# Which biaxial strain in the (0001) plane puts the Fermi velocity of MoP (WC type) where I want it

Target for MoP (WC type): a Fermi velocity of 6.687 ×10⁵ m/s, within 0.050 ×10⁵ m/s. I change the biaxial strain in the (0001) plane and calculate each setting with AM05 in Elk 10.4.9. All geometries come from an earlier relaxation with PBEsol. I can only run the calculations at -2.4, -1.2, 0, +1.2 and +2.4 %.

Run 1 at 0 %: 6.288 ×10⁵ m/s. Too low. With a single point I cannot tell the direction, so I tried -1.2 % as well and got 6.595 ×10⁵ m/s. The last step went the right way but not far enough, so I went further, to -2.4 %. It gives 6.848 ×10⁵ m/s. I have to stop without a match. The target of 6.687 ×10⁵ m/s falls between the results for -2.4 % and -1.2 %, and no setting lies between those two. Neither result is close enough. -1.2 % comes nearest, at 6.595 ×10⁵ m/s. Interpolating linearly, the target would be reached at about -1.6 %.